We're looking among 12 crystals that contain magnesium for one with a longitudinal speed of sound of 4.3 km/s, to within 0.1 km/s. We work through them one by one, using PET-MAD-S 1.6 in UPET. From earlier calculations we already know the mean nearest-neighbour distance for every candidate. The table lists them.

```
candidate     structure  mean nearest-neighbour distance (Å)
MgZnHF3            Cmcm                                1.851
Mg2Zn2HF7            Cm                                1.905
Mg3ZnSe4          P-43m                                2.512
Na2Mg2SbAs         Pccm                                2.863
MgSiO3             R-3c                                1.683
Mg2Zn2TeSeS2         P1                                2.432
MgZn5Te5S          P3m1                                2.583
Mg3Zn3Te5Se        P3m1                                2.658
Mg2Cd2TeS3           Pm                                2.513
CaLiMg2          P4/mmm                                3.132
Mg4CdHg5Te10         C2                                2.813
Mg10TlPb             C2                                3.176
```

In crystals that contain magnesium, the trend from earlier results is that the longitudinal speed of sound is mostly lower where the mean nearest-neighbour distance is larger. We'll let that guide the choice.

Starting with Mg3Zn3Te5Se, the result is 3.8 km/s.

Since the result is below the target, we pick Mg2Cd2TeS3 with its smaller mean nearest-neighbour distance of 2.513 Å. That gives 4.3 km/s.

This one meets the target of 4.3 km/s within the tolerance, which makes it the crystal we were after.